# Biaxial strain in the (0001) plane needed for a given volume per atom in AlGaIn2O6 (P-6m2)

This search looks for the biaxial strain in the (0001) plane at which the volume per atom of AlGaIn2O6 (P-6m2) comes to 11.383 Å³, to within 0.020 Å³. PBEsol calculations, run in Quantum ESPRESSO. Only 0, +1.2, +2.4 and +3.6 % are open for calculation.

At 0 % the result is 11.227 Å³. Current result: too low. Because stretching a crystal usually gives it more volume, +2.4 % is the setting to try next. The run gives 11.512 Å³. A straight line through the last two runs reaches the target near +1.3 %. Nearest available setting +1.2 % gives 11.374 Å³. This result is close enough to 11.383 Å³, and the search ends.

The table gives all runs described here, in chronological order.

| strain (%) | volume per atom (Å³) |
|---|---|
| 0 | 11.227 |
| 2.4 | 11.512 |
| 1.2 | 11.374 |